The task is to find which of 15 crystals of space group Pm-3m that contain oxygen has a maximum zone-centre phonon frequency without LO shift of 376.9 cm⁻¹, within 10.0 cm⁻¹. We calculate the maximum zone-centre phonon frequency without LO shift one candidate at a time with PBEsol in the unnamed code.

The table below lists the bulk modulus of each candidate from earlier calculations.

```
candidate  bulk modulus (GPa)
SnPb3O                  61.21
Sr3GaO                  42.22
Y3InO                   89.75
Sc3AlO                 110.37
Ca3ZnO                  51.13
Lu3MgO                  81.82
La3InO                  73.36
Mg3ZnO4                164.84
Sr3ZnO                  38.28
La3MgO                  61.21
La3SnO                  77.83
La4O                    52.99
Sc3InO                 108.08
Sc3ZnO                 110.32
Lu4O                    73.67
```

For crystals of space group Pm-3m that contain oxygen, earlier results link a higher bulk modulus to a higher maximum zone-centre phonon frequency without LO shift in most cases, and the search follows this trend. The first calculation, for Sc3ZnO, returns a maximum zone-centre phonon frequency without LO shift of 516.3 cm⁻¹. That is too high, so the next candidate has a lower bulk modulus: La3InO, at 73.36 GPa. It gives 353.1 cm⁻¹. The linear estimate from the last two results points to a bulk modulus near 78.75 GPa. We take La3SnO (77.83 GPa), the nearest of those left, and get 363.3 cm⁻¹. The result falls short of the target. We move to a higher bulk modulus and take Lu3MgO (81.82 GPa), which yields 379.3 cm⁻¹. That value meets the target, which identifies this crystal and ends the search.